At which biaxial strain in the (0001) plane does the in-plane stress of Si5SnC6 (R3) come to -7.358 GPa, within 0.700 GPa? We run GFN1-xTB calculations in tblite to find out. We restrict the search to -1.6, -0.8, +0.8 and +1.6 %, since the setup allows runs at these settings only.

At +0.8 %, the first calculation yields 3.576 GPa. The last run leaves the value too high. It is known that more stretching needs more tensile stress. Accordingly, the next run takes -0.8 %, giving -3.768 GPa. By a linear estimate, the target lies at about -1.58 %. The run at -1.6 %, the nearest available setting, gives -7.753 GPa. This falls within the tolerance, which completes the search in three runs.